We look for the biaxial strain in the (001) plane that brings the band gap of LaYAl2O6 (I-42m) to 3.62 eV, to within 0.02 eV, with PBE calculations run in VASP 6.6.1. No setting other than -3, -2, -1 and 0 % can be run.

The run at 0 % comes first and returns 3.68 eV.

The first run used an end setting of the range and its result was too high, so only settings on one side remain. The next is -1 %, which gives 3.59 eV.

No setting reaches the target 3.62 eV within the tolerance. The target lies between the results for the neighbouring settings -1 % and 0 %, and the closer one is -1 % with 3.59 eV. Linear interpolation puts the target at about -0.7 %.